The pressure at which GaInO3 (R-3) has the wanted band gap

The question is which pressure gives GaInO3 (R-3) a band gap of 1.96 eV, to within 0.03 eV. I answered it with PBEsol calculations in FLEUR MaX-R8.1. Runs are only available at 0, 4, 8 and 16 GPa.

First run at 0 GPa, result 1.67 eV. 8 GPa comes next, because the first run sat at the limit of the settings and fell short, leaving only one side. It gives 1.98 eV. That meets the target of 1.96 eV within the tolerance, so no further runs are needed. An interpolation between the runs puts exactly 1.96 eV at about 7.48 GPa.